**Strain along [001] under uniaxial stress as a means to set the mean nearest-neighbour distance of HfVMn (Imma)**

At which strain along [001] under uniaxial stress does the mean nearest-neighbour distance of HfVMn (Imma) reach 2.6146 Å, within 0.0020 Å? We answer this with PBE calculations in VASP. The accessible settings are restricted to -2, -1, 0, +1 and +2 %.

A first calculation at 0 % yields 2.6419 Å. With the value too high, the next step follows from physics: stretching a crystal usually moves its atoms apart. Hence −1 %, giving 2.6285 Å. The last two results, joined by a straight line, meet the target near −2.0 %. At −2 %, the closest available setting, the value is 2.6154 Å. This is within tolerance, and the search ends.